Exercise: setting the mean nearest-neighbour distance of SiGe (P-3m1) by changing the strain along [0001] under uniaxial stress

In this exercise, we look for the strain along [0001] under uniaxial stress at which SiGe (P-3m1) has a mean nearest-neighbour distance of 2.4135 Å, to within 0.0006 Å. The calculations use r2SCAN in GPAW 26.7.0. In this exercise, calculations are limited to 0, +1.2, +2.4 and +3.6 %.

The first run, at 0 %, gives 2.4013 Å. The current value is too low. We know that stretching a crystal usually moves its atoms apart. That points to +1.2 % as the next setting, and it gives 2.4064 Å. A straight line through the last two runs reaches the target at about +2.9 %. The nearest available setting is +2.4 %, which gives 2.4100 Å. The linear estimate from the last two runs is about +3.6 %. Of the available settings, +3.6 % is nearest. It gives 2.4135 Å. This is within the tolerance, so the search ends here.